Using SIESTA 5.4.2 with LDA, runs for Nb2Si3C5 (R3m) at different values of pressure are made until the lattice parameter c comes within 0.0100 Å of 40.2238 Å. Only 0, 2, 4 and 6 GPa are available as settings for the runs.

A first run is made at 0 GPa and gives 40.4944 Å. Because pressure usually shortens the lattice parameters, a value that is too high means stepping toward 2 GPa. Result: 40.4030 Å. Drawing a straight line through the two latest results puts the target at about 5.9 GPa, so 6 GPa is used as the nearest available setting. Result: 40.2273 Å. This meets the tolerance. Search finished.

All runs described above are listed below in the order they were made.

| pressure (GPa) | c (Å) |
|---|---|
| 0 | 40.4944 |
| 2 | 40.4030 |
| 6 | 40.2273 |